## The estimated Vickers hardness of crystals that contain indium and the search for a match

Can one of 12 crystals that contain indium reach an estimated Vickers hardness of 5.72 GPa? A match within 0.09 GPa counts. We test candidates one after another with PET-OMAD-S, run in UPET.

Earlier calculations supply one number per candidate: its volume per atom. The table gives these numbers.

```
candidate    structure  volume per atom (Å³)
Ga2In2AsN3          Cm                 15.88
Ga5InAs2P4          P1                 21.76
Al2InSb3          P3m1                 30.84
In3As2P           P3m1                 27.28
Al3InP4          I-42m                 21.55
Ga3InP4          P-43m                 21.38
GaIn3N4          P-43m                 14.40
AlGaIn4As5P         Cm                 25.87
Ga2In3As4P        Imm2                 25.39
In3AsP2         Cmc2_1                 26.31
AlIn2As3          Imm2                 26.30
In2BSb3          I-4m2                 28.21
```

For crystals that contain indium, earlier results point one way. When the volume per atom is larger, the estimated Vickers hardness is mostly lower. That helps decide which candidate to try.

1. For AlIn2As3, the first candidate, the estimated Vickers hardness is 4.09 GPa.
2. Too low. Al3InP4 has a smaller volume per atom, namely 21.55 Å³, so it comes next. It gives 5.72 GPa.

That is close enough to 5.72 GPa. The search among the crystals ends here.